**Controlling the film height of GeBi2Te4 (single layer) with the biaxial strain in its plane**

Runs with PBE in VASP were used to locate the biaxial strain in its plane at which the film height of GeBi2Te4 (single layer) equals 11.23 Å to within 0.01 Å. The set of possible settings is fixed: -0.5, 0, +0.5 and +1 %.

Starting at 0 %, the result is 11.34 Å.

That is too high, and one run does not show which way to go, so the second run is at +1 %. It gives 11.23 Å. That is within the tolerance, so the search stops here.